**Finding the strain along [1-100] under uniaxial stress that gives Zn2Cd3Se2S3 (R3m) the volume per atom we want**

Which strain along [1-100] under uniaxial stress gives Zn2Cd3Se2S3 (R3m) a volume per atom of 23.839 Å³, to within 0.030 Å³? We find out by calculating with Stillinger-Weber in LAMMPS. Here the calculations cover -4.5, -3, -1.5 and 0 % and no other settings.

We start at 0 % and get 24.020 Å³. Right now we are too high. Here the physics helps: stretching a crystal usually gives it more volume. That points us to -3 %, which gives 23.644 Å³. If we draw a straight line through the last two points, it reaches the target near -1.4 %. We run the closest available setting, -1.5 %, and get 23.832 Å³. We now hit 23.839 Å³ within the tolerance, which finishes the search after three runs.